Finding a crystal with a set band gap among sheets that contain selenium

Here the question was which of 12 sheets that contain selenium reaches a band gap of 0.487 eV, to within 0.070 eV. The candidates were done one after another with rev-vdW-DF2 in Quantum ESPRESSO. The table below lists the mean nearest-neighbour distance for each candidate, as known from earlier calculations.

| candidate | form | mean nearest-neighbour distance (Å) |
|---|---|---|
| GeSn2Se6 | single layer | 2.62 |
| W2SeS3 | single layer | 2.43 |
| Bi2Se3 | 3 layers | 2.92 |
| PtSeS | single layer | 2.44 |
| GaSe | parallel, Se over Se | 2.46 |
| SnBi2Te2Se2 | 2 layers | 2.97 |
| Mo2Se3S | single layer | 2.47 |
| Ge2TeSe | 3 layers | 2.63 |
| BaSnTeSe2 | single layer | 2.97 |
| WMoSe2S2 | single layer | 2.45 |
| HfSeS | turned 180°, Se over S | 2.59 |
| ScAlSe3 | single layer | 2.46 |

For sheets that contain selenium, earlier results suggest a trend: the mean nearest-neighbour distance and the band gap tend to move in opposite directions, so those with a larger mean nearest-neighbour distance mostly have a smaller band gap. This guides which one to pick. For the first run I took W2SeS3, and the result is 1.792 eV. Too high, so the next choice is a crystal whose mean nearest-neighbour distance is larger. That is Bi2Se3, at 2.92 Å, and it comes out at 0.399 eV. The result is below the target. I therefore moved to a crystal with a smaller mean nearest-neighbour distance, namely GeSn2Se6 (2.62 Å), which gives 0.451 eV. This crystal is the answer, since its result is within the tolerance of the target.